How to set the biaxial strain in the (010) plane so that VSiGe (F222) reaches a chosen density of states near the Fermi level

We want the biaxial strain in the (010) plane at which VSiGe (F222) has a density of states near the Fermi level of 0.71 states/eV per atom, give or take 0.01 states/eV per atom. The runs below use revPBE in GPAW 26.7.0. Before these calculations, the structures had been relaxed with a different method, PBE. Only the following settings are available for the runs: 0, +0.8, +1.6 and +2.4 %.

The first run, at 0 %, gives 0.61 states/eV per atom. Since the opening run sat at an extreme of the available settings and fell short, there is only one direction left to go. The next choice is therefore +1.6 %, which gives 0.68 states/eV per atom. From the last two results, a straight line hits the target at roughly +2.29 %. The nearest setting, +2.4 %, gives 0.71 states/eV per atom. The result is within the tolerance around the target, which ends the search after three runs.